Using VASP with MS2, I looked for the strain along [010] under uniaxial stress at which the minimum direct gap of LaCuS2 (P2_1/c) came to 1.483 eV, allowing a deviation of 0.006 eV. The structures were not relaxed in these runs, as that had already been done with PBEsol. The calculations could only be run at -2, -1, 0, +1 and +2 %.

The starting point was 0 %, and the run there gave 1.434 eV. This was too low. With only one result I could not tell which way to move, so the second run was at +1 %, giving 1.397 eV. A straight line through the last two runs reached the target at about -1.3 %. The nearest available setting was -1 %, which gave 1.466 eV. The last step had gone the right way but not far enough, so the next run was at -2 %, further on. It gave 1.498 eV. The search ended without a match. 1.483 eV lay between the results for the neighbouring settings -2 % and -1 %, yet both missed it by more than the tolerance. I reported -2 %, which gave 1.498 eV, as the closest. Linear interpolation between the two put the target at roughly -1.5 %.

Here are all the runs described above, in the order I ran them:

```
strain (%),minimum direct gap (eV)
0,1.434
1,1.397
-1,1.466
-2,1.498
```